Here I looked for the thickness of a film with (11-20) faces that gives CoPtO2 (R-3m) a mean nearest-neighbour distance of 1.8850 Å, allowing a deviation of 0.0010 Å. All runs used PBEsol in VASP. One thing to be aware of is that the setting cannot be varied freely. Runs are possible at 4.2, 5.6, 7 and 8.4 Å and at no other values.

At 5.6 Å, the starting point, the result is 1.8748 Å. Too low so far. To see which way the value moves, a second run was made at 4.2 Å, with the result 1.8644 Å. Moving this way made things worse. Going back to the other side, at 7 Å, gives 1.8856 Å. Since this is within the tolerance, the search is finished, with three runs in total.